We looked for the biaxial strain in the (001) plane that brings the in-plane stress of Ge3SnSe4 (C2/m) to −1.22 GPa, with a tolerance of 0.10 GPa, using r2SCAN in GPAW 26.7.0. The runs were limited to -1, -0.5, +0.5 and +1 %, so no other settings were available to us.

We started at +1 % and got 1.05 GPa. Our current value is too high. From physics we expect that more stretching needs more tensile stress. Following that, we chose −0.5 %, and it gave −0.63 GPa. The linear estimate from the last two runs is about −1.03 %. We used −1 %, the nearest available setting, which gives −1.27 GPa. That is within the tolerance, so the search stops here.

Here are all of the runs from this section, listed in the order they were carried out.

| strain (%) | in-plane stress (GPa) |
|---|---|
| 1 | 1.05 |
| −0.5 | −0.63 |
| −1 | −1.27 |